### Identifying a crystal with a set formation energy among crystals that contain indium

One at a time, 15 crystals that contain indium are calculated with PET-MAD-S 1.6 in UPET 0.3.1 until one gives a formation energy of 0.17 eV/atom within 0.03 eV/atom. Below, the candidates are listed with their known mean atomic mass.

| candidate | structure | mean atomic mass (u) |
|---|---|---|
| InCuAg2 | Pmm2 | 99 |
| AlIn2SbP2 | I-4m2 | 73 |
| In3As2N | P3m1 | 85 |
| In2H2ClF3 | Fmmm | 41 |
| InSb2 | P6/mmm | 119 |
| AlInB2As4 | R3m | 58 |
| Ga5InN6 | Cm | 46 |
| LiInSn | half-Heusler | 80 |
| Al2GaInSbAsP2 | Pm | 62 |
| Al3GaInSb5 | Imm2 | 87 |
| Ga2InBN4 | P3m1 | 40 |
| In3BiAs3P | Amm2 | 101 |
| LiIn2Ag | F-43m | 86 |
| Ga2InAu3C3 | P-62m | 98 |
| Mg10InTl | C2 | 47 |

Among crystals that contain indium, a higher mean atomic mass has mostly gone with a higher formation energy in earlier results. The choice of candidates follows this trend.

1. The first candidate, InCuAg2, gives a formation energy of 0.02 eV/atom.
2. Next is In3BiAs3P, whose mean atomic mass of 101 u is higher. Its result is -0.15 eV/atom.
3. The result for In3BiAs3P moved away from the target, against the rule of thumb, so mean atomic mass is not the only factor. The search continues. A higher mean atomic mass is needed, and InSb2 (119 u) is calculated next, returning 0.16 eV/atom.

Since this agrees with the target of 0.17 eV/atom, the search ends with this crystal.